The task is to find the pressure at which the density of Cu3AuSn4 (P2/m) reaches 9.04 g/cm³, within 0.02 g/cm³. PBE calculations in VASP provide the answer. The setup permits calculations at 0, 1.5, 3 and 4.5 GPa and at no other settings.

Starting at 0 GPa, the result is 8.73 g/cm³. The current result is too low, and pressure raises the density. The search therefore tries 3 GPa next and obtains 9.05 g/cm³. The result lies within the tolerance, which ends the search after two runs. Interpolating between the runs, exactly 9.04 g/cm³ would occur at about 2.91 GPa.